Ionisation energy of Al2GaInP4 (P3m1) as a function of thickness of a film with (11-20) faces

For Al2GaInP4 (P3m1), the thickness of a film with (11-20) faces is varied until the ionisation energy is within 0.020 eV of 5.923 eV. All runs use HSE06@PBE in GPAW. Crystal structures were relaxed with PBEsol before these calculations. The data set contains runs at 3.9, 5.9, 7.8 and 9.8 Å and at no other settings.

Starting value: 6.091 eV at 5.9 Å. Since the result exceeds the target and one run cannot show the trend, 3.9 Å is tried next. Result: 6.311 eV.

Since the last step went the wrong way, 7.8 Å is tried on the other side. Result: 6.051 eV. The last step moved in the right direction but not far enough. The next run, at 9.8 Å, gives 5.912 eV. This value meets the target within the tolerance, and the search is finished after four runs.